We search for the biaxial strain in the (001) plane that brings the static permittivity of SnSiO4 (Cmmm) to 14.60. The tolerance is 0.05. All runs use PBE in the unnamed plane-wave code. The settings available for runs are -3, -2, -1 and 0 %, and no others.

First run: at 0 %, the value is 14.27.

The first run sat at the edge of the available settings. Its value came out too low. All remaining candidates lie on one side, and −2 % is next. It yields 14.60. The tolerance is met, so the search ends. It took two runs in total.